Our task is to find the thickness of a film with (001) faces at which K3SbS4 (I-43m) has an electron affinity of 3.733 eV, within 0.006 eV. Calculations with PBEsol, run in GPAW, will answer it. Only the settings 7.7, 11.5, 15.3 and 19.2 Å are open to calculation, and no values in between can be tried.

At 15.3 Å, the starting point, the result is 3.706 eV. We are below the target, and one run cannot show the way. A second run, at 7.7 Å, gives 3.616 eV. That step moved us away from the target. We therefore try 19.2 Å, on the other side, and obtain 3.734 eV. The search is finished, since this value is close enough to 3.733 eV. It took three runs.